**Finding the share of Si replaced by C that gives SiO2 (P3_121) a target mean nearest-neighbour distance**

At which share of Si replaced by C does the mean nearest-neighbour distance of SiO2 (P3_121) come to 1.3969 Å, within 0.0020 Å? We answer this with calculations using PBEsol in VASP. Runs are possible only at 0, 33.3, 66.7 and 100 %, and the search therefore stays within this set.

We start at 0 % and obtain 1.6208 Å.
An extreme setting opens the search, and its result exceeds the target. The remaining candidates therefore all lie on one side. The protocol now runs 33.3 % and records 1.4878 Å.
A straight line through the last two runs reaches the target at about 56 %. The nearest available setting is 66.7 %, and it gives 1.4018 Å.
Not far enough yet. The next run goes on to 100 % and returns 1.3938 Å.
The target of 1.3969 Å lies between the results for the neighbouring settings 66.7 % and 100 %, but neither result falls within the tolerance. The closest is 100 % with 1.3938 Å. A straight line between the two results reaches the target at about 87 %.